**Determination of the strain along [0001] under uniaxial stress required for a target density in SiC (R3m)**

For SiC (R3m), the strain along [0001] under uniaxial stress required to bring the density to 3.188 g/cm³, within 0.005 g/cm³, was established by a series of PBEsol calculations with VASP. The search is limited to the values -2, -1, 0, +1 and +2 %, at which calculations can be performed.

The first calculation, performed at 0 %, yielded 3.216 g/cm³. The value obtained so far was too high. Since stretching a crystal usually lowers its density, the search moved to +2 %, which gave 3.164 g/cm³. The target is reached at about +1.1 % according to a straight line through the last two results. At +1 %, the closest available setting, 3.190 g/cm³ was found. The deviation from the target of 3.188 g/cm³ is smaller than the tolerance, and the search was stopped at this point.